### Search among crystals of the Cu3Au type for a given maximum zone-centre phonon frequency without LO shift

Task: among 9 crystals of the Cu3Au type, find one with a maximum zone-centre phonon frequency without LO shift of 137.7 cm⁻¹ ± 4.0 cm⁻¹. Candidates are calculated one by one with vdW-DF-cx in SIESTA. From earlier calculations, the mean nearest-neighbour distance is available for every candidate. These values are tabulated below.

| candidate | mean nearest-neighbour distance (Å) |
|---|---|
| Ni3Pt | 2.55 |
| NaPb3 | 3.46 |
| MgIn3 | 3.26 |
| YIn3 | 3.24 |
| CaPb3 | 3.47 |
| LaIn3 | 3.35 |
| LuIn3 | 3.22 |
| Cu3Pt | 2.60 |
| YPb3 | 3.42 |

Previous results show that, for crystals of the Cu3Au type, the mean nearest-neighbour distances and maximum zone-centre phonon frequencies without LO shift mostly move in opposite directions: a larger mean nearest-neighbour distance goes with a lower maximum zone-centre phonon frequency without LO shift. The choice was made accordingly.

1. The search begins with LuIn3, which gives 143.1 cm⁻¹.
2. Since the result is too high, YIn3 follows, its mean nearest-neighbour distance being larger at 3.24 Å. It gives 168.3 cm⁻¹.
3. Contrary to expectation, YIn3 lies further from the target. So the mean nearest-neighbour distance alone does not decide the outcome, and the search goes on. To bring the value down, YPb3 is calculated (mean nearest-neighbour distance 3.42 Å, larger): 125.1 cm⁻¹.
4. The target corresponds, by a straight line through the two latest results, to a mean nearest-neighbour distance of about 3.37 Å. LaIn3 is closest at 3.35 Å. It gives 138.4 cm⁻¹.

This result meets the target of 137.7 cm⁻¹, so the crystal sought has been found, after four runs.